The target is an electron affinity of 4.34 eV, with a tolerance of 0.08 eV. The candidates are 12 films with (100) faces. The electron affinity comes from RPBE calculations in GPAW 26.7.0, one crystal at a time. The geometries used here come from an earlier relaxation with PBEsol. Earlier calculations provide these values of the band gap:

```
candidate	crystal structure	film	band gap (eV)
GaInTe5(100)	I-4	15.9 Å	0.981
Zn4CdSe4S(100)	Imm2	8.0 Å	2.053
ZnCl2(100)	Pna2_1	6.4 Å	4.757
GaIn2P3(100)	I-4m2	4.0 Å	1.602
AlFeF5(100)	Immm	3.6 Å	0.708
HfO2(100)	P4_2/nmc	7.1 Å	3.792
AlGa3O6(100)	–	12 Å, Al at the surface	2.602
Al5As2P3(100)	Imm2	7.9 Å	1.347
Si5Ge2C3(100)	C2	11.4 Å	0.321
TaNO(100)	C2/m	18.6 Å	2.091
AgIO4(100)	I-42m	10.4 Å	0.592
Sr2ZrTiO6(100)	I4/m	11.2 Å	2.969
```

Among films with (100) faces, those with a larger band gap mostly have a smaller electron affinity. The search uses this as a guide.

1. First candidate: Al5As2P3(100), with an electron affinity of 4.20 eV.
2. Too low. GaInTe5(100) is chosen next for its smaller band gap of 0.981 eV. The result is 4.31 eV.

The crystal meets the target. No further candidates are needed.